Which of these 12 crystals that contain aluminium has a formation energy of -0.333 eV/atom, give or take 0.070 eV/atom? We go through them one by one, computing the formation energy with PBEsol in Quantum ESPRESSO 7.5.

To start with, this is the mean nearest-neighbour distance of each candidate from earlier calculations:

| candidate | structure | mean nearest-neighbour distance (Å) |
|---|---|---|
| ScAlGa2N4 | Pm | 1.929 |
| Al3GaAs2P2 | P-4m2 | 2.402 |
| Al2Ga3Bi3O12 | R3 | 1.960 |
| Al2GaIn2Sb5 | C2 | 2.685 |
| Al3In2Sb2As3 | R3m | 2.547 |
| Al2Co | Cmcm | 2.478 |
| AlAg | Fd-3m | 2.789 |
| AlGaB2N4 | R3m | 1.664 |
| YSc4AlN6 | Pm | 2.184 |
| AlAgSe2 | R3m | 2.416 |
| AlIn3Sb2As2 | Fmm2 | 2.598 |
| Al2CdSe4 | I-4 | 2.438 |

We lean on earlier results for crystals that contain aluminium here, which show that those with a larger mean nearest-neighbour distance mostly also have a higher formation energy.

1. The first calculation is for Al2GaIn2Sb5, and the result is -0.102 eV/atom.
2. We're above the target, so we pick Al3In2Sb2As3, whose mean nearest-neighbour distance of 2.547 Å is smaller. That gives -0.206 eV/atom.
3. Following a straight line through the last two results lands at a mean nearest-neighbour distance near 2.378 Å. Al3GaAs2P2, at 2.402 Å, is the nearest remaining match, and it gives -0.454 eV/atom.
4. Drawing a straight line through the last two points, the target should sit near a mean nearest-neighbour distance of 2.473 Å. The closest remaining candidate is Al2Co, at 2.478 Å, which gives -0.352 eV/atom.

That settles it: this crystal is the one we were looking for.